**Setting the volume per atom of ZrSn3S8 (R-3m) through the biaxial strain in the (0001) plane**

This workflow searches for the biaxial strain in the (0001) plane that brings the volume per atom of ZrSn3S8 (R-3m) to 22.5 Å³ (tolerance 0.1 Å³). Each run is a PBEsol calculation in GPAW. The workflow supports runs at the following settings only: -1.5, 0, +1.5 and +3 %.

A first calculation at 0 % returns 23.0 Å³. At this point the result is too high. It is known that stretching a crystal usually gives it more volume, so the search moves to −1.5 %, obtaining 22.5 Å³. That is within the tolerance of the target value, and no further runs are needed.